## Finding a chosen ionisation energy among films with (100) faces

The aim is to find, among 11 films with (100) faces, a crystal whose ionisation energy is 5.92 eV, to within 0.05 eV. Candidates are calculated one after the other using LAK in VASP. The structures used here come from an earlier relaxation with PBEsol. For each candidate, the band gap is known from earlier calculations:

| candidate | crystal structure | film | band gap (eV) |
|---|---|---|---|
| CaMnO3(100) | Pnma | 10.6 Å | 0.668 |
| In2TeS(100) | Pmn2_1 | 8.4 Å | 1.171 |
| GaInS2(100) | Pmn2_1 | 7.6 Å | 1.683 |
| Al6SbAs2P3(100) | C2 | 6.0 Å | 0.411 |
| MgGe3SnO8(100) | – | 10 Å, Sn at the surface | 4.000 |
| BaSrH2Cl2(100) | – | 9 Å, Sr at the surface | 4.551 |
| BaCaH2Cl2(100) | – | 9 Å, Ca at the surface | 4.486 |
| Mg3ZnSn2O6(100) | – | 13 Å, Sn at the surface | 2.084 |
| GeO2(100) | rutile | 11.1 Å | 2.985 |
| In3Sb2As(100) | I-4m2 | 9.1 Å | 1.002 |
| NaNO2(100) | Imm2 | 7.1 Å | 2.898 |

Earlier results for films with (100) faces show that those with a larger band gap mostly have a higher ionisation energy, which helps guide the choice.

1. A first calculation for Al6SbAs2P3(100) yields an ionisation energy of 5.46 eV.
2. That is below the target. Next comes In3Sb2As(100), with a larger band gap of 1.002 eV, and it gives 4.78 eV.
3. This does not follow the rule of thumb: In3Sb2As(100) moves away from the target. Other factors besides the band gap play a part, so more candidates are tried. Since the result is below the target, a crystal with a larger band gap comes next. NaNO2(100), at 2.898 eV, gives 5.91 eV.

So this is the crystal in question, and the search stops after three runs.